# Locating a crystal with a set volume per atom among crystals of space group R3m

Among 11 crystals of space group R3m, a volume per atom of 11.647 Å³, within 0.500 Å³, is sought. Each candidate is calculated in turn with PBE in CP2K.

Known mean atomic mass of the candidates:

| candidate | mean atomic mass (u) |
|---|---|
| Al3In2As4N | 62.4 |
| MgGeN2 | 31.2 |
| KNbO3 | 36.0 |
| MgCd4O5 | 55.4 |
| KClO3 | 24.5 |
| Si5Ge9 | 56.7 |
| MgAlInO4 | 32.9 |
| Si4SnC5 | 29.1 |
| LiSnTeSe | 83.1 |
| Hf2Si3Ge5 | 80.4 |
| Zn5Se2S3 | 58.1 |

Within crystals of space group R3m, earlier results show mean atomic mass and volume per atom mostly rising together, a higher mean atomic mass with a larger volume per atom. This guides the search. The search starts with LiSnTeSe, which gives 25.739 Å³. This is too high, so the next candidate has a lower mean atomic mass: Si4SnC5, with 29.1 u. It gives 11.635 Å³. This is within the tolerance, and the search stops at this crystal after two runs.